Searching films with (11-20) faces for a wanted electron affinity

Here we have 8 films with (11-20) faces, and we want the one whose electron affinity is 3.95 eV, give or take 0.03 eV. The electron affinity of each candidate gets calculated with r2SCAN in GPAW, one after the other. Just so it's clear where the structures come from, they had been relaxed with PBEsol beforehand, not with the method used for these values. Earlier calculations have the band gap for all the candidates, listed below.

| candidate | crystal structure | film | band gap (eV) |
|---|---|---|---|
| GaInP2(11-20) | R3m | 8.0 Å | 1.6 |
| Al2CO(11-20) | R3m | 9.7 Å | 0.5 |
| Al4Ga2Bi3Sb3(11-20) | – | 9 Å, Bi at the surface | 0.7 |
| CdPbTe2(11-20) | R-3m | 4.4 Å | 1.3 |
| AlTlAsP(11-20) | P3m1 | 10.3 Å | 0.9 |
| CdS(11-20) | wurtzite | 10.3 Å | 2.2 |
| Cd2AsCl(11-20) | R3m | 4.4 Å | 2.2 |
| BeGeAs2(11-20) | R3m | 3.8 Å | 1.1 |

Earlier results for films with (11-20) faces show that those with a larger band gap mostly have a smaller electron affinity, so we use that to choose.

The search opens with AlTlAsP(11-20), with an electron affinity of 4.28 eV.

The value is too high. A crystal with a larger band gap is taken next, GaInP2(11-20) (1.6 eV), and gives 3.97 eV.

That matches 3.95 eV, so the search ends here after two runs.